The question here is the strain along [001] under uniaxial stress at which the density of Zr3HfO8 (P1) comes to 6.63 g/cm³, within 0.01 g/cm³. It is answered by calculations with PBE in VASP. Calculations can be done at -3, -1.5, 0, +1.5 and +3 % and at no other setting.

A first calculation at 0 % yields 6.72 g/cm³. It is known that stretching a crystal usually lowers its density. With the current value too high, the search continues at +3 %, which yields 6.62 g/cm³. This agrees with 6.63 g/cm³ to within the tolerance, and the search is complete. Interpolation between the runs places an exact value of 6.63 g/cm³ at about +2.70 %.